The task is to find, among 13 crystals with the Heusler structure, one with an elastic constant C12 of 152 GPa, within 5 GPa. Candidates are calculated one by one with PET-OMat-S in UPET 0.3.1.

We start from earlier calculations of the volume per atom. The table gives it for every candidate.

| candidate | volume per atom (Å³) |
|---|---|
| LiIn2Pd | 18.148 |
| CoAg2Sb | 18.336 |
| Cu2PdSn | 15.140 |
| CoNi2Sn | 13.116 |
| InAuSn2 | 24.885 |
| ZnNi2Si | 11.499 |
| Li2GdIn | 20.697 |
| Au2PdSn | 18.677 |
| Mn2FeSn | 14.550 |
| Ta2CoMo | 15.676 |
| VNi2Sn | 13.773 |
| LiIn2Ru | 17.374 |
| NaLi2As | 16.642 |

Among crystals with the Heusler structure, those with a larger volume per atom mostly have a lower elastic constant C12. We use this trend to choose the next candidate. The first candidate is Cu2PdSn. Its elastic constant C12 comes out at 124 GPa. The result is below the target, so we pick a crystal with a smaller volume per atom. This is CoNi2Sn, with 13.116 Å³. It yields 162 GPa. A linear estimate from the last two results points to a volume per atom of about 13.649 Å³. The closest candidate left is VNi2Sn, with 13.773 Å³. Its result is 152 GPa. This crystal meets the target. No further candidates are needed.